### Finding one of the crystals of space group R-3m that contain tellurium with the wanted volume per atom

We have been working through 10 crystals of space group R-3m that contain tellurium to find one with a volume per atom of 37.5 Å³, within 0.6 Å³, by calculating the volume per atom of each candidate in turn with MACE-MPA-0+D3(BJ) in MACE 0.3.16.

The following table lists the candidates together with their mean atomic mass, known in advance.

\begin{tabular}{lr}
\hline
candidate & mean atomic mass (u) \\
\hline
CsLaTe2 & 131.8 \\
Sr2TeSe & 95.5 \\
Sn2TeS3 & 76.9 \\
As2Te2Se & 96.8 \\
Mg2TeSe & 63.8 \\
P2Te2Se & 79.2 \\
Bi2Te2Se & 150.4 \\
KLaTe2 & 108.3 \\
GaGeTe & 90.0 \\
Sb2Te2Se & 115.5 \\
\hline
\end{tabular}

Among crystals of space group R-3m that contain tellurium, a higher mean atomic mass has generally gone together with a larger volume per atom in earlier results, so the search was steered accordingly. A first calculation, for CsLaTe2, yielded a volume per atom of 42.6 Å³. Since the value lay above the target, the next candidate was KLaTe2, which has a lower mean atomic mass of 108.3 u, and its calculation returned 37.9 Å³. That matches the target of 37.5 Å³, and the search was complete.